### Finding the right strain along [0001] under uniaxial stress for a chosen birefringence in BP (wurtzite)

We look for the strain along [0001] under uniaxial stress that gives BP (wurtzite) a birefringence of 0.0117, within 0.0030. Each run is an SOGGA11 calculation in VASP. Runs were possible at a fixed set of settings only. These were -3.6, -2.4, -1.2 and 0 %.

The search begins at 0 %, with a result of 0.0805. The search began at an extreme setting. The result came out too high. Only settings on one side can bring it down, so −2.4 % is next. The new value is 0.0332. A straight line through the last two runs hits the target at about −3.5 %. The nearest available setting is −3.6 %. It gives 0.0130. The target is reached, and the search ends after three runs.